The target is a maximum atomic spin moment of 2.1 μB, with a tolerance of 0.1 μB. We compute candidates from 13 crystals of space group Pmmm one after the other, using PBEsol in the unnamed plane-wave code. The table below lists the mean nearest-neighbour distance of each candidate from earlier calculations.

| candidate | mean nearest-neighbour distance (Å) |
|---|---|
| MnFe2Ni5Pd4 | 2.5352 |
| ScCrH2 | 1.8129 |
| FeCo2Ni | 2.4575 |
| MnFeNi2 | 2.4582 |
| MnFe3Ni5Pt3 | 2.5058 |
| Sr2ScMnO5F | 2.0693 |
| MnMoB4 | 1.9144 |
| MnFe3Ni2Pt2 | 2.5401 |
| FeCo2Pt | 2.4733 |
| MnFe2Ni4Pd | 2.4723 |
| MnInNiRh | 2.6548 |
| MnFe3Co2Pt2 | 2.5282 |
| FeCo2Pd | 2.4541 |

The choice follows a trend seen in earlier results for crystals of space group Pmmm. Those with a larger mean nearest-neighbour distance mostly also have a larger maximum atomic spin moment.

We start with FeCo2Pd. The calculation gives 2.6 μB. This is too high, so we take a crystal with a smaller mean nearest-neighbour distance next: MnMoB4, whose mean nearest-neighbour distance is 1.9144 Å. It gives 2.1 μB. This crystal is the one the search looks for, and the search ends after two runs.